### Search for a target Debye temperature among crystals that contain lithium

Which of 13 crystals that contain lithium has a Debye temperature of 435.42 K, within 20.00 K? The Debye temperature is calculated with CHGNet 0.3.0 in the chgnet package, one candidate at a time.

For each candidate, the volume per atom is known from earlier calculations:

| candidate | structure | volume per atom (Å³) |
|---|---|---|
| LiTaO3 | R3c | 10.937 |
| LiPb | CsCl type | 22.553 |
| LiZnP | half-Heusler | 15.696 |
| LiNbO3 | R-3 | 11.689 |
| LiTiWO5 | Amm2 | 12.110 |
| LiNbO3 | R3c | 11.164 |
| LiZnAs | half-Heusler | 17.801 |
| LiNbFeBiO6 | Pm | 14.418 |
| Li2TiCoO4 | C2/m | 9.364 |
| Li2TaSbO6 | R-3 | 10.885 |
| LiZnN | half-Heusler | 9.957 |
| LiInTe2 | I-42d | 33.833 |
| Li2TiTeO6 | Pmm2 | 12.000 |

Among crystals that contain lithium, a larger volume per atom has mostly gone with a lower Debye temperature in earlier results. The search uses this to pick the next candidate.

First, LiNbO3 (R-3) is calculated: 298.47 K. Too low, so the search moves to a smaller volume per atom. LiZnN, with 9.957 Å³, gives 424.92 K. This crystal satisfies the target, and no further candidates are needed.